## Finding the biaxial strain in its plane that gives BiSbS3 (single layer) the wanted band gap

Question: which biaxial strain in its plane brings the band gap of BiSbS3 (single layer) to 1.175 eV, within 0.005 eV? We use PBE calculations in VASP to find out. The crystal structures were relaxed beforehand with another method, PBEsol. The available settings are 0, +0.8, +1.6 and +2.4 %. No other values can be used.

Run 1 is at 0 %. We get 1.205 eV. The first setting was at the edge of the range. Its result is too high. The remaining settings all lie on one side of it. Next comes +1.6 %, which gives 1.145 eV. From the last two runs, a straight line points to about +0.80 %. We use +0.8 %, the nearest available setting. The result is 1.174 eV. That meets the target of 1.175 eV. No more runs are needed.